Setting biaxial strain in the (0001) plane so that Sc2AlIn2N5 (R3m) has the wanted volume per atom

We look for the biaxial strain in the (0001) plane that brings the volume per atom of Sc2AlIn2N5 (R3m) to 11.31 Å³, within 0.03 Å³, calculating each setting with PET-OMat-S in UPET 0.3.1. We can only run the calculations at -1.2, 0, +1.2 and +2.4 %.

At 0 %, the first result is 11.51 Å³. The current value is too high. From physics, stretching a crystal usually gives it more volume. That points us to -1.2 %, and the run gives 11.29 Å³. This is within the tolerance, so the search ends here.